# Finding a crystal with a wanted formation energy among crystals that contain titanium

Which of 10 crystals that contain titanium has a formation energy of −0.5060 eV/atom, within 0.0800 eV/atom? To find out, I calculated the formation energy of the candidates one at a time with PBE in SIESTA. Earlier calculations provide the mean nearest-neighbour distance for all of the candidates, which I list here.

```
candidate,mean nearest-neighbour distance (Å)
HfTiGe2 (P-6m2),2.78
TiC (rock salt),2.17
TiTaPb2O6 (Fm-3m),2.18
ScTiBi2O6 (R3),2.10
TiB (Pnma),2.09
TiSi3O8 (R-3m),1.65
TiTaSiC (R3m),2.30
TiNbRe2 (C2/m),2.71
Ti2NbVSi4 (Pmmm),2.57
Ti3Zn5 (P4/mmm),2.72
```

Among crystals that contain titanium, a larger mean nearest-neighbour distance has mostly gone together with a higher formation energy in earlier results, and this guided the search.

The first candidate was TiNbRe2, for which the formation energy came out as −0.2662 eV/atom. The result being too high, the next candidate was TiTaSiC, which has a smaller mean nearest-neighbour distance (2.30 Å). It gave −0.6128 eV/atom. That is too low, so I took a crystal with a larger mean nearest-neighbour distance next: Ti2NbVSi4, with a mean nearest-neighbour distance of 2.57 Å. It gave −0.4143 eV/atom. I regret that the search ended without finding a crystal that meets the requirement. By the rule that guided it and by the results obtained, the mean nearest-neighbour distance of the wanted crystal should fall between 2.30 Å and 2.57 Å. No untried candidate lies in that interval. Of all the crystals computed, Ti2NbVSi4 came closest, with −0.4143 eV/atom.